# Which biaxial strain in the (001) plane brings RuWO4 (Cmmm) to the target mean nearest-neighbour distance?

At which biaxial strain in the (001) plane does the mean nearest-neighbour distance of RuWO4 (Cmmm) come to 1.939 Å, within 0.002 Å? We answer this with PET-MAD-S 1.6 calculations in UPET 0.3.1. We can only run the calculation at -2.4, -1.2, 0, +1.2 and +2.4 %.

Our first run is at 0 % and gives 1.956 Å. With the value too high at this point, the physics helps: stretching a crystal usually moves its atoms apart. Following that, the next setting is -1.2 %, which gave 1.946 Å. A linear estimate based on the last two runs gives about -2.0 %. The closest available choice is -2.4 %, which yields 1.940 Å. With that, the result is within the tolerance and the search is done.

Below is the full list of runs described so far, in the order in which they were made.

| strain (%) | mean nearest-neighbour distance (Å) |
|---|---|
| 0 | 1.956 |
| -1.2 | 1.946 |
| -2.4 | 1.940 |